Among 10 crystals that contain aluminium, I looked for one with a density of 4.23 g/cm³ to within 0.09 g/cm³. The calculations were done with r2SCAN in VASP, one candidate at a time. We already know the mean atomic mass of all the candidates. They are listed here:

| candidate | mean atomic mass (u) |
|---|---|
| AlIn7As8 (P-42m) | 89 |
| AlMoGe (P3_212) | 65 |
| AlCuCl4 (P-42c) | 39 |
| AlIn3BP5 (Cm) | 54 |
| Ti2AlB6 (R-3m) | 21 |
| AlGa2InP3N (Cm) | 49 |
| AlIn3N4 (P6_3mc) | 53 |
| AlB2As2P (P3m1) | 38 |
| AlIn5As6 (Pmm2) | 88 |
| Al3Ga2InN6 (P31m) | 35 |

The choice was guided by earlier results for crystals that contain aluminium, where those with a higher mean atomic mass mostly had a higher density.

1. First came AlIn7As8. Its density came out at 5.36 g/cm³.
2. Since the result is above the target, I moved to a lower mean atomic mass and took AlIn3BP5 (54 u), which gave 4.18 g/cm³.

Since that is close enough to 4.23 g/cm³, this crystal is the one the search was meant to find, and the search ends after two runs.